Goal: which of 12 crystals that contain zinc has an elastic constant C12 of 48.56 GPa, within 2.00 GPa? Elastic constant C12 calculated one candidate at a time, with PET-OMat-S+D3(BJ) in UPET 0.3.1. The table lists the volume per atom for each candidate. These values come from earlier calculations.

| candidate | volume per atom (Å³) |
|---|---|
| Zn3CdSe2S2 (P3m1) | 22.40 |
| MgZnSe2 (P3m1) | 24.29 |
| ZnO (zinc blende) | 12.13 |
| MgZn2CdSe4 (P3m1) | 24.93 |
| MgZn3Hg2Se6 (P31m) | 25.33 |
| ZnAlInSe4 (I-4) | 24.96 |
| Zn3HgTe4 (P3m1) | 29.86 |
| ZnSnSe2 (R3m) | 26.86 |
| Zn3CdO4 (P-4m2) | 13.13 |
| ZnHg2Te3 (I-4m2) | 32.71 |
| ZnPbTe2 (P6_3mc) | 34.09 |
| MgZn3Sn2Se6 (P31m) | 27.52 |

We pick using a trend seen before in crystals that contain zinc. Those with a larger volume per atom mostly have a lower elastic constant C12. The trend is not assumed beyond crystals that contain zinc. First candidate: MgZn3Sn2Se6. Elastic constant C12: 28.10 GPa. Under target, so smaller volume per atom next. Candidate MgZnSe2, volume per atom 24.29 Å³. Result: 44.56 GPa. From the last two results, a straight line points to a volume per atom of about 23.51 Å³. Ran Zn3CdSe2S2 (22.40 Å³): 48.05 GPa. So this crystal meets the target of 48.56 GPa. Search finished after three runs.